The target was a minimum direct gap of 4.8 eV, within 0.1 eV, among 14 crystals that contain zinc. Each candidate was calculated separately with HSE06@PBE in GPAW 26.7.0. The geometries used here came from an earlier relaxation with r2SCAN. The mean atomic mass was already known for every candidate, as listed below.

<table>
<tr><th>candidate</th><th>structure</th><th>mean atomic mass (u)</th></tr>
<tr><td>Mg3Zn2Cd3Se8</td><td>Pm</td><td>73.3</td></tr>
<tr><td>MgZn2CdTe2Se2</td><td>Cmm2</td><td>85.1</td></tr>
<tr><td>Zn2BeHg3Te6</td><td>Cm</td><td>125.6</td></tr>
<tr><td>ZnGeO3</td><td>R3c</td><td>37.2</td></tr>
<tr><td>Mg2ZnCdO4</td><td>Pm</td><td>36.3</td></tr>
<tr><td>Mg5ZnS6</td><td>C2/m</td><td>31.6</td></tr>
<tr><td>Zn4TeSeS2</td><td>P3m1</td><td>66.5</td></tr>
<tr><td>RbZn2BO3F2</td><td>R32</td><td>34.8</td></tr>
<tr><td>Zn4TeSe3</td><td>P-43m</td><td>78.3</td></tr>
<tr><td>K4ZnP2</td><td>R-3m</td><td>40.5</td></tr>
<tr><td>K4ZnHgCl8</td><td>Pm</td><td>50.4</td></tr>
<tr><td>Mg5ZnO6</td><td>P31m</td><td>23.6</td></tr>
<tr><td>Zn4SeS3</td><td>P3m1</td><td>54.6</td></tr>
<tr><td>Zn2HgTe3</td><td>P3m1</td><td>119.0</td></tr>
</table>

Among crystals that contain zinc, a higher mean atomic mass had mostly gone with a smaller minimum direct gap in earlier results, and the candidates were chosen accordingly.

1. First, K4ZnP2 was calculated, giving 1.7 eV.
2. Since the value was below the target, the search moved to a lower mean atomic mass with Mg5ZnO6, at 23.6 u, which gave 4.7 eV.

This crystal met the tolerance, and the search stopped after two runs.